The aim is the pressure at which AlP (zinc blende) has a volume per atom of 19.64 Å³, within 0.08 Å³. Runs with PBEsol in SIESTA are used to find it. The available settings are limited to 0, 2, 4, 6 and 8 GPa.

The first run, at 0 GPa, gives 20.67 Å³. It is known that pressure lowers the volume per atom. The value so far being too high, 2 GPa was chosen next and gave 20.21 Å³. A linear estimate from the last two results puts the target near 4.5 GPa. The closest setting is 4 GPa, which gives 19.80 Å³. The change was in the right direction but too small. Going further, to 6 GPa, gives 19.42 Å³. The search ends without a match. The target of 19.64 Å³ lies between the results for 4 GPa and 6 GPa, which are adjacent settings. Neither is within the tolerance. The nearer one is 4 GPa, with 19.80 Å³, and linear interpolation puts the target at about 4.8 GPa.